### Target change in volume per atom for Sn2Se3S (P3m1): search over the pressure

Calculations with PBE+D3(BJ) in CP2K are used to find at which pressure the change in volume per atom of Sn2Se3S (P3m1) comes to -4.13 %, within 0.40 %. Runs are possible only at 1.5, 3, 4.5 and 6 GPa.

The search begins at 4.5 GPa, which gives -9.28 %. This is too low. One run does not show which way to go, so a second run is made at 3 GPa. It gives -6.96 %. Drawing a straight line through the last two results gives about 1.2 GPa. At 1.5 GPa, the nearest setting, the result is -4.07 %. This lies within the tolerance. The search stops here, after three runs.